Among 14 sheets that contain tin, which one has an energy above the bulk close to 0.34 J/m²? We accept anything within 0.01 J/m². Each run is an LDA calculation in CP2K 2026.2. The table below lists the mean nearest-neighbour distance for each candidate. These values come from earlier calculations.

| candidate | form | mean nearest-neighbour distance (Å) |
|---|---|---|
| MoSnS4 | 2 layers | 2.421 |
| TiSn2Se2S4 | single layer | 2.485 |
| MgSnO2 | single layer | 2.023 |
| TiSn4S10 | 2 layers | 2.496 |
| TiSnS4 | single layer | 2.436 |
| SnSb2Te2Se2 | 2 layers | 2.906 |
| TiSnSe4 | 2 layers | 2.557 |
| ZrSnSe3S | single layer | 2.595 |
| CaSnI2F2 | 2 layers | 2.661 |
| ZnSn3O4 | 3 layers | 2.086 |
| SiSnTe2S2 | 3 layers | 2.493 |
| ZrSnSe4 | 2 layers | 2.664 |
| Ti3SnSe8 | 2 layers | 2.535 |
| ZrSnS4 | single layer | 2.527 |

Among sheets that contain tin, earlier results link the two properties. A larger mean nearest-neighbour distance mostly comes with a lower energy above the bulk. That guides the next choice.

We start with MoSnS4. The result is 0.43 J/m². That is too high. So we want a crystal whose mean nearest-neighbour distance is larger. We take ZrSnSe4, with a mean nearest-neighbour distance of 2.664 Å. It gives 0.23 J/m². Draw a straight line through the last two results. It puts the target at a mean nearest-neighbour distance of about 2.530 Å. Of the crystals left, ZrSnS4 comes nearest, at 2.527 Å. It gives 0.26 J/m². We fell short. So we pick TiSnS4, which has a smaller mean nearest-neighbour distance of 2.436 Å. The result is 0.29 J/m². Let me write down the range: 2.421 Å to 2.436 Å. That is where the mean nearest-neighbour distance of the crystal we want should fall, given the rule and the results so far. Next to it go the untried candidates. None of them fits inside the range. The search closes after four runs, with TiSnS4 nearest at 0.29 J/m².